# Exercise: tuning the mean nearest-neighbour distance of Sc3AlN4 (C2/m) through the biaxial strain in the (001) plane

The mean nearest-neighbour distance of Sc3AlN4 (C2/m) depends on the biaxial strain in the (001) plane. We look for the biaxial strain in the (001) plane at which it equals 2.1294 Å, within 0.0020 Å. All runs use LDA in CP2K. The calculations are limited to the settings -2.4, -1.6, -0.8 and 0 %.

Start with a run at -1.6 %. This gives 2.1121 Å. The value so far is too low. We know that stretching a crystal usually moves its atoms apart. This tells us which side to search. The next setting is 0 %, and it gives 2.1394 Å. The linear estimate is -0.59 %. Of the available settings, -0.8 % is nearest. It yields 2.1282 Å. That is close enough to 2.1294 Å. No further run is needed.